Objective: identify which of 9 crystals that contain lutetium has a bulk modulus of 180.6 GPa, within 5.0 GPa. The bulk modulus is calculated for one candidate at a time with PBEsol in the unnamed plane-wave code. Table: mean nearest-neighbour distance of each candidate, taken from earlier calculations.

| candidate | structure | mean nearest-neighbour distance (Å) |
|---|---|---|
| LuYF6 | P2/m | 2.21 |
| LuSc2F9 | Cmmm | 2.02 |
| LaLuZr2O7 | Imma | 2.13 |
| Lu2Mn2O7 | Fd-3m | 1.95 |
| LuAg | CsCl type | 3.03 |
| LuRu3Si2 | P6/mmm | 2.52 |
| LiLuRhSb | F-43m | 2.81 |
| LuTaO4 | P2_1 | 2.03 |
| LuYCu2 | Heusler | 2.93 |

Selection rule, valid for crystals that contain lutetium: a larger mean nearest-neighbour distance mostly indicates a lower bulk modulus, according to earlier results. Run 1, LuYF6: 87.9 GPa. To raise the result, Lu2Mn2O7 is chosen, whose mean nearest-neighbour distance is smaller (1.95 Å). Its value is 218.2 GPa. Assuming a linear relation between the last two points gives 2.03 Å. The remaining candidate closest to this in mean nearest-neighbour distance is LuTaO4 (2.03 Å). Its value is 179.7 GPa. This is the crystal that was looked for. No further candidates are examined.